Calculations with r2SCAN+D3(BJ) in VASP 6.6.1 were performed for one candidate at a time, in order to identify among 10 crystals of three elements one whose minimum direct gap is 0.62 eV, within 0.10 eV. The structures used had been relaxed beforehand with LDA.

The candidates are listed below together with their known mean atomic mass.

```
candidate          mean atomic mass (u)
Cd2TeSe (P3m1)                    107.8
AlGa3Sb4 (Cm)                      90.4
Na2Zn3Te4 (P-43m)                  83.6
Si2N2O (Cmc2_1)                    20.0
Zn4Te3Se (P-43m)                   90.4
Cd4Te3Se (P-43m)                  113.9
MgSnO3 (R-3)                       38.2
Ga3AlN4 (Cm)                       36.5
AlIn6P7 (I-4m2)                    66.6
AlIn6N7 (I-4m2)                    58.1
```

The selection was guided by earlier results for crystals of three elements, in which a higher mean atomic mass is mostly accompanied by a smaller minimum direct gap. The calculation for MgSnO3, taken first, gave 3.83 eV. The target having been exceeded, AlGa3Sb4 was chosen for its higher mean atomic mass of 90.4 u. Its calculation gave 0.55 eV. This crystal is thus the one that was looked for, and no further candidates were calculated.